Here is our question. At which biaxial strain in the (001) plane does the volume per atom of AgPb4ClO4 (P4/n) reach 20.958 Å³, within 0.040 Å³? We answer it with rev-vdW-DF2 calculations in VASP. Only the following settings can be chosen for a run: -2.25, -1.5, -0.75 and 0 %.

Let us start with 0 %. The result is 21.454 Å³. The current value is too high. Here the physics helps, since stretching a crystal usually gives it more volume. The next setting is therefore -1.5 %. It gives 20.984 Å³. We have hit the target within the tolerance. The search is over.